This memo tracks a search: for NaBrF (I4/mmm), what pressure brings the minimum direct gap to 0.868 eV within 0.006 eV? Each run uses PBEsol in FLEUR. All structures used here come from an earlier relaxation with LDA. Keep in mind that the calculations can only be done at 0, 1.5, 3 and 4.5 GPa.

Our first run is at 0 GPa. It comes out at 0.992 eV. Run one was already at the end of the range, and the value was too high. That leaves one direction to go, so the next run used 3 GPa. Result: 0.899 eV. A straight line through the last two runs reaches the target at about 4.0 GPa. The nearest available setting is 4.5 GPa, which gives 0.866 eV. That is inside the tolerance, so the search stops here after three runs.